The ionisation energy of 14 films that contain aluminium is not yet known. One with 5.2 eV, within 0.1 eV, is wanted. They are calculated one at a time with PW91 in SIESTA 5.4.2. Before these calculations, all crystal structures had been relaxed with PBEsol.

For each candidate, the band gap is already known from earlier calculations. The values follow.

```
candidate         crystal structure                     film  band gap (eV)
AlIn2P3(100)                  I-4m2                    8.1 Å           1.28
AlInP2(11-20)                   R3m                    6.0 Å           0.58
LiAlO2(001)                P4_12_12                    6.3 Å           3.93
Al2GaIn2As5(010)                 Cm                    4.1 Å           1.77
Al5In2N7(110)                     –  11 Å, In at the surface           0.53
AlIn2N3(100)                 Cmc2_1                    5.1 Å           0.44
AlGa2P2N(100)                  Imm2                    5.4 Å           0.17
YAlO3(100)                     Pnma                    5.3 Å           3.40
Al2PN(11-20)                   P3m1                    3.5 Å           2.62
AlInSi2O7(001)                    –   9 Å, In at the surface           2.19
Al3Ga2Sb5(100)                   C2                    9.7 Å           0.54
Al2GaAs3(100)                  Imm2                    4.0 Å           1.86
Al5Ga2N7(110)                     –  11 Å, Ga at the surface           2.49
Al5B2N7(110)                      –   11 Å, B at the surface           1.24
```

In films that contain aluminium, band gap and ionisation energy mostly rise together, according to earlier results. So a larger band gap points to a higher ionisation energy. This guides the choice.

The first calculation, for Al2GaAs3(100), gives 5.4 eV.

That is too high. The next candidate has a smaller band gap. It is AlIn2P3(100), at 1.28 eV, and it gives 5.2 eV.

This crystal meets the target of 5.2 eV. The search stops here.